Which of 10 crystals that contain lanthanum has a volume per atom of 21.55 Å³, within 0.60 Å³? We calculate the volume per atom one candidate at a time with PET-MAD-S 1.6 in UPET. Each candidate's mean atomic mass is available beforehand:

| candidate | mean atomic mass (u) |
|---|---|
| LaNb2AgO7 (I-4m2) | 50 |
| La2C3 (I-43d) | 63 |
| NaLaZn3CdP4 (Pm) | 59 |
| La2YCd3 (P-3m1) | 117 |
| La2Sb (I4/mmm) | 133 |
| LaPd5 (P6/mmm) | 112 |
| LaGa3Cu (I-4m2) | 82 |
| LaTe (CsCl type) | 133 |
| LaTaN2O (Fmmm) | 73 |
| La3InC (Pm-3m) | 109 |

The choice is guided by earlier results for crystals that contain lanthanum: those with a higher mean atomic mass mostly have a larger volume per atom.

The first candidate, LaTe, gives 30.75 Å³.

The value is too high. LaTaN2O, with a lower mean atomic mass (73 u), gives 13.09 Å³.

Linear estimation suggests a mean atomic mass of about 102 u. Among those left, La3InC (109 u) is closest, with a result of 28.23 Å³.

From a straight line through the last two points, the target lies at a mean atomic mass near 93 u. We calculate LaGa3Cu (82 u) and obtain 18.88 Å³.

No untried candidate has a mean atomic mass between 82 u and 109 u, the interval implied by the results so far and by the rule guiding the search. The search therefore ends without a match. The closest result is 18.88 Å³, for LaGa3Cu.